### Finding the pressure that gives ZnAu (CsCl type) a chosen mean nearest-neighbour distance

We want to find the pressure at which ZnAu (CsCl type) has a mean nearest-neighbour distance of 2.65 Å, with a tolerance of 0.01 Å. To do this, we run PBEsol calculations in GPAW at several settings. The calculations can only be run at the following settings: 0, 4, 8 and 12 GPa.

To start, we try 4 GPa, which gives 2.69 Å. The result so far is too high. Since pressure usually brings the atoms closer together, the next setting should lie on the side that corrects this, so we ran 8 GPa, which gave 2.67 Å. Drawing a straight line through the last two results, we expect the target near 12.0 GPa. We take the closest setting we can, 12 GPa, and get 2.65 Å. This result meets the target within the tolerance, so we stopped the search at this point.